A target band gap among crystals of three elements

We look for a band gap of 5.6 eV, within 0.2 eV, among 11 crystals of three elements. One crystal is calculated at a time. The method is HSE06, and the program is the unnamed code. For reference, the table gives the formation energy of all candidates. The numbers are from earlier calculations.

| candidate | structure | formation energy (eV/atom) |
|---|---|---|
| ZrSnO4 | Pc | -2.60 |
| VMoSi4 | Cmme | -0.50 |
| Bi2SeO6 | Ccce | -0.95 |
| ZrHfO4 | Pc | -3.62 |
| Ca4As2O | I4/mmm | -1.82 |
| Y2C3N6 | C2/m | -0.85 |
| FeCo2Pb | Heusler | 0.10 |
| ZnHg3Te4 | P-43m | -0.36 |
| ZnHgSe2 | Pna2_1 | -0.58 |
| V2FeW | Heusler | 0.22 |
| ScGaO3 | R-3c | -2.66 |

The choice of candidate relies on earlier results for crystals of three elements. In those results, the band gap is mostly smaller where the formation energy is higher. Candidate one is ZrSnO4. Its calculated band gap is 4.9 eV. This lies below the target. Next is ScGaO3, whose formation energy is lower, at -2.66 eV/atom. Its result is 5.7 eV. This crystal is the one that was searched for.